**The biaxial strain in the (001) plane at which SrZr2PbO6 (I-42m) reaches a chosen in-plane stress**

We look for the biaxial strain in the (001) plane that brings the in-plane stress of SrZr2PbO6 (I-42m) to 4.33 GPa, allowing a deviation of 0.80 GPa. The runs are PBEsol calculations carried out in VASP. Here the available settings are -3, -1.5, +1.5 and +3 %, and results exist for no others.

At +3 %, the first run gives a value of 7.67 GPa. We know that more stretching needs more tensile stress. With the value so far too high, this tells us to continue with +1.5 %, and that run yields 4.00 GPa. With this result inside the tolerance, the search is finished. An interpolation between the runs puts exactly 4.33 GPa at roughly +1.63 %.